Crystals that contain zinc: a search by maximum zone-centre phonon frequency without LO shift

Here we have 14 crystals that contain zinc, and we look for one with a maximum zone-centre phonon frequency without LO shift of 526 cm⁻¹, within 10 cm⁻¹. The maximum zone-centre phonon frequency without LO shift is calculated for one candidate at a time with PBE in SIESTA 5.4.2.

The table below lists the bulk modulus for each candidate, taken from earlier calculations.

```
candidate,structure,bulk modulus (GPa)
ZnCuSe2,R3m,55.1
Zn3Te2Se,P6_3mc,54.1
TiZn3,Cu3Au type,107.8
Zn4TeSeS2,P3m1,60.3
ZnSiSb2,R3m,46.4
Zn3Au,R-3m,103.4
Zn2SbBr,R-3m,53.1
ZnPtGe2,P-3m1,81.7
MgZnO2,R3m,117.5
ZnTe,wurtzite,49.8
MgZnO2,R-3m,174.0
CaZnO2,P-6m2,108.9
Ti2ZnSn,Pmmm,106.3
MgZn2CdS4,P3m1,57.1
```

Earlier results tell us something useful about crystals that contain zinc: when the bulk modulus is higher, the maximum zone-centre phonon frequency without LO shift is mostly higher as well. This guides which candidate we pick.

Our first candidate, ZnTe, gives 177 cm⁻¹. We are below the target, which points to a higher bulk modulus. The next candidate is MgZnO2 (R3m), with a bulk modulus of 117.5 GPa, and it gives 530 cm⁻¹. This crystal meets the target of 526 cm⁻¹, so no more candidates need to be checked. In total the search took two runs.